### Finding the strain along [11-20] under uniaxial stress that gives Li2TaNbO6 (R3) a chosen minimum direct gap

For Li2TaNbO6 (R3), we search for the strain along [11-20] under uniaxial stress that gives a minimum direct gap of 3.43 eV within 0.01 eV. The calculations use PBEsol in Quantum ESPRESSO. The available settings are -4.5, -3, -1.5 and 0 %, and no others.

At -1.5 %, the first run yields 3.51 eV.
To find the direction from a value that is too high, we add a run at -3 %, which yields 3.47 eV.
Drawing a straight line through the last two results, we expect the target at about -4.5 %. The nearest setting, -4.5 %, yields 3.42 eV.
The result meets the target within the tolerance, and the search stops after three runs.